Using LDA in SIESTA, candidates from 12 crystals that contain lead are calculated one after another until one has a maximum zone-centre phonon frequency without LO shift of 795.68 cm⁻¹, within 20.00 cm⁻¹.

For each candidate, the bulk modulus from earlier calculations is as follows.

| candidate | structure | bulk modulus (GPa) |
|---|---|---|
| ZrPbN2 | R-3m | 171.9 |
| Pb3TeSeS | P3m1 | 59.1 |
| SiPbBiSb | R3m | 45.1 |
| GePbC2 | P-6m2 | 72.8 |
| Ge3Pb | P-4m2 | 54.9 |
| MgPbSe2 | R-3m | 63.1 |
| CdPbSe2 | R-3m | 69.2 |
| GeSnPb2 | P-4m2 | 41.6 |
| CuPbTeS | R3m | 52.9 |
| GePbC2 | P-4m2 | 131.8 |
| ScTaPb2O6 | P4/mmm | 189.6 |
| BaPb2P2 | P-3m1 | 43.2 |

Earlier results for crystals that contain lead show that those with a higher bulk modulus mostly have a higher maximum zone-centre phonon frequency without LO shift. This guides the choice here.

The search starts with GePbC2 (P-4m2), which gives 641.57 cm⁻¹.

That is too low, so a crystal with a higher bulk modulus is next: ZrPbN2, at 171.9 GPa. It gives 559.51 cm⁻¹.

ZrPbN2 goes the wrong way despite its bulk modulus. Other factors count too, and the search continues. To bring the value up, ScTaPb2O6 follows, whose bulk modulus of 189.6 GPa is higher. Result: 790.51 cm⁻¹.

With this result the search is complete: this crystal meets 795.68 cm⁻¹.